**Finding the pressure that gives KLaZr2O6 (I-42m) its wanted lattice parameter c**

The task: find the pressure that gives KLaZr2O6 (I-42m) a lattice parameter c of 8.313 Å, within 0.002 Å. We use PBEsol+D3(BJ) in the unnamed code. Only the settings 0, 1.5, 3 and 4.5 GPa are available for a run, and the search stays within them.

At 0 GPa, the first calculation yields 8.347 Å. So far the value is too high. We know that pressure usually shortens the lattice parameters. This points to 1.5 GPa as the next setting, and it yields 8.331 Å.

From a straight line through the last two points, the target lies at about 3.2 GPa. The nearest setting, 3 GPa, gives 8.314 Å. This meets the target of 8.313 Å within the tolerance, after three runs in total.